The biaxial strain in the (001) plane at which SnO2 (P4_2/mnm) attains a chosen volume per atom

We next determine the biaxial strain in the (001) plane that gives SnO2 (P4_2/mnm) a volume per atom of 13.00 Å³, within 0.03 Å³, through a series of PBE+D3 calculations in CP2K. Runs are available at -1, 0, +1 and +2 % and at no other settings.

Our first calculation was done at 0 %. It yields 12.66 Å³. The value so far is too low. Since stretching a crystal usually gives it more volume, the next run moved to +2 %, which gave 13.02 Å³. This is within the tolerance of the target value, so the search ends here after two runs. By interpolation between the runs, the setting for exactly 13.00 Å³ is about +1.89 %.